## Finding the biaxial strain in the (100) plane at which Cu4SiGeTe6 (Cm) reaches a target density

Problem: for Cu4SiGeTe6 (Cm), which biaxial strain in the (100) plane brings the density to 6.059 g/cm³ within 0.010 g/cm³? Each trial is an r2SCAN calculation in the unnamed code. The search is restricted to -2.4, -1.6, -0.8 and 0 %, since no other settings can be run.

A first run at 0 % yields 5.867 g/cm³. The value is too low. We know that stretching a crystal usually lowers its density, so −0.8 % is the setting to try, and it yields 5.931 g/cm³.

Drawing a straight line through the last two points puts the target near −2.40 %. We run the nearest setting, −2.4 %, and get 6.061 g/cm³. The result meets the target 6.059 g/cm³ within the tolerance, so no further run is needed.